We search for the biaxial strain in the (001) plane that brings the density of Fe3Ni2Pt (C2/m) to 10.557 g/cm³ within 0.010 g/cm³, using PBE in VASP 6.6.1. Runs are available at 0, +1, +2 and +3 % and at no other setting.

The search begins at 0 %, which gives 10.858 g/cm³. It is known that stretching a crystal usually lowers its density. As the present result is too high, the search continues with +2 % and finds 10.654 g/cm³. The linear estimate from the last two runs points to about +3.0 %, so we run at +3 %, the closest available setting. It yields 10.560 g/cm³. That meets the target of 10.557 g/cm³ within the tolerance, and the search stops after three runs.